# Matching a target formation energy within crystals that contain magnesium

Task: among 12 crystals that contain magnesium, find one with a formation energy of -2.39 eV/atom, within 0.07 eV/atom. I compute one candidate at a time, using MACE-MPA-0 in MACE 0.3.16.

From previous calculations, the candidates have the following volumes per atom:

| candidate | volume per atom (Å³) |
|---|---|
| MgAlGa3CdO8 (R3m) | 11.08 |
| Mg3Te2Se (P-3m1) | 24.63 |
| MgIn2SiO6 (P-6m2) | 11.84 |
| MgHg4O5 (R3m) | 17.16 |
| Mg2SiGeO6 (Cc) | 10.98 |
| MgCd3O4 (P3m1) | 15.84 |
| Sr2MgOsO6 (Fm-3m) | 12.70 |
| Mg2HfSiO6 (Cc) | 11.64 |
| Na4Mg4Sb3P (Cm) | 31.02 |
| MgZn2O3 (Cmc2_1) | 12.33 |
| MgSi2O4 (Imma) | 10.93 |
| MgCd2SnO4 (Pmm2) | 16.61 |

Previous results for crystals that contain magnesium link volume per atom and formation energy. Those with a larger volume per atom mostly have a higher formation energy, and I choose on that basis. The first calculation, for MgHg4O5, gives -0.77 eV/atom. That is above the target. Next is MgSi2O4, with a smaller volume per atom of 10.93 Å³. Result: -2.37 eV/atom. This crystal meets the target. Done after two runs.